### Finding the strain along [010] under uniaxial stress that gives Bi2Sb2Te3Se3 (Cm) a target mean nearest-neighbour distance

The question addressed here is what strain along [010] under uniaxial stress gives Bi2Sb2Te3Se3 (Cm) a mean nearest-neighbour distance of 2.9168 Å, to within 0.0005 Å. Each step is a calculation with PBE+D3(BJ), carried out in VASP. The available settings are limited to -3, -2, -1 and 0 %.

A first calculation at 0 % returns 2.9231 Å.

The current value is too high, and stretching a crystal usually moves its atoms apart. The search therefore continued with −2 %, which produced 2.9168 Å. That lies close enough to 2.9168 Å, and the search stops after two runs.